Calculations with PET-OMAD-S in UPET 0.3.1 are carried out at several values of the share of Cs replaced by Rb until the longitudinal speed of sound of CsF (rock salt) lies within 0.030 km/s of 3.203 km/s. Runs can be performed only at 0, 25, 50, 75 and 100 %.

The initial run is made at 0 % and gives 2.909 km/s. The search began at the end of the range. That first value was too low. So the remaining settings all lie on one side. Next comes 50 %, which gives 3.145 km/s. Further along in the same direction, at 75 %, the result is 3.285 km/s. The search ends without a setting within the tolerance. Neighbouring settings 50 % and 75 % give results on either side of 3.203 km/s. Of these, 50 % is closer, with 3.145 km/s. Interpolating linearly places the target at about 60 %.